### Which biaxial strain in the (001) plane brings HfSi2GeO8 (Imm2) to the target strain normal to the plane?

Using PBEsol in GPAW 26.7.0, we look for the biaxial strain in the (001) plane at which HfSi2GeO8 (Imm2) has a strain normal to the plane of −1.06 %, give or take 0.10 %. Calculations are only available at the following settings: -2, -1, +1 and +2 %.

The starting point is −2 %, with a result of 1.28 %.

With the value too high at this point, the physics helps: a crystal that is stretched in a plane usually gets thinner across it. Following that, the next setting is −1 %, which gave 0.62 %.

A linear estimate based on the last two runs gives about +1.5 %. The closest available choice is +2 %, which yields −1.09 %.

We have our answer: +2 %, with a result of −1.09 %. That took three runs.